Finding the biaxial strain in the (111) plane that gives PbSe (rock salt) a chosen density

For PbSe (rock salt), the question is at which biaxial strain in the (111) plane the density reaches 7.83 g/cm³, within 0.02 g/cm³. Calculations with PBE in VASP 6.6.1 answer it one run at a time. Only the following settings can be computed: -2, -1, 0, +1 and +2 %.

We begin at −2 %, which gives 8.07 g/cm³.

With the current result too high, physics offers a clear hint: stretching a crystal usually lowers its density. Following that hint, the search moves to 0 %, which gives 7.91 g/cm³.

Following a straight line through the latest two runs leads to roughly +1.0 %. At +1 %, the closest setting, the value is 7.83 g/cm³.

This is close enough to the target of 7.83 g/cm³, so the search stops after three runs.